Share of C replaced by Ge needed for a chosen lattice parameter a in SiC (zinc blende)

We look for the share of C replaced by Ge at which SiC (zinc blende) has a lattice parameter a of 5.18 Å. A deviation of up to 0.06 Å is accepted. Each run is an LDA calculation with CP2K. The list of possible settings is fixed: 0, 25, 75 and 100 %. Runs at other settings are not possible.

The first run, at 25 %, gives 4.61 Å.

This is too low. One run does not show which way to go, so we try 75 % next. It gives 5.18 Å. The result falls within the tolerance. The search is done, with two runs in total.